The question was which biaxial strain in the (11-20) plane brings the longitudinal speed of sound of Li3P (P6_3/mmc) to 7.54 km/s, give or take 0.01 km/s. I answered it with PBEsol runs in Quantum ESPRESSO 7.5. The calculations can only be done at 0, +0.5, +1 and +1.5 %, so those are the values to pick from.

At 0 %, the result was 7.67 km/s.
The first run used a setting at one end of the range, and its value was too high. So only settings on one side are left. Next I tried +1 %. It gives 7.53 km/s.
This lies within the tolerance of the target. The search took two runs.